This search covers 11 crystals of space group R3. It looks for a mean nearest-neighbour distance of 2.8012 Å, within 0.0200 Å. Each run is an rVV10 calculation in the unnamed plane-wave code for a single candidate. The table lists the known mean atomic mass of each candidate.

```
candidate   mean atomic mass (u)
InAgTcCl6                  59.15
TiCrI6                    107.66
TiAlI6                    104.53
TiFeI6                    108.14
Zn2SiGeSe6                 70.53
TiCoCl6                    39.94
TiGaCl6                    41.29
PtIClO8                    44.13
TiFeCl6                    39.55
Cr2SiGeSe6                 67.85
Co3IrSi4                   60.17
```

Guide for the search: earlier results for crystals of space group R3. In these, the mean nearest-neighbour distance is mostly larger where the mean atomic mass is higher. First, InAgTcCl6 is tried. Its mean nearest-neighbour distance is 2.4823 Å. The result falls short. The search moves to a higher mean atomic mass. The candidate is TiAlI6, at 104.53 u. The result is 2.8080 Å. This crystal matches the target of 2.8012 Å. The search is complete after two runs.